Lattice parameter c of CaCl2 (Pnnm) as a function of share of Cl replaced by S

Using MACE-MPA-0+D3(BJ) in MACE 0.3.16, I searched for the share of Cl replaced by S at which CaCl2 (Pnnm) has a lattice parameter c of 4.103 Å, within 0.001 Å. My runs can be set up at 0, 6.25, 12.5 and 25 % and nowhere else.

My first run was at 25 %, and the result is 4.034 Å.

At the extreme setting used first, the result was too low. I therefore turned to the remaining side and ran 6.25 %, which gives 4.103 Å.

I accepted this value, since it lies within the tolerance, and made no further runs.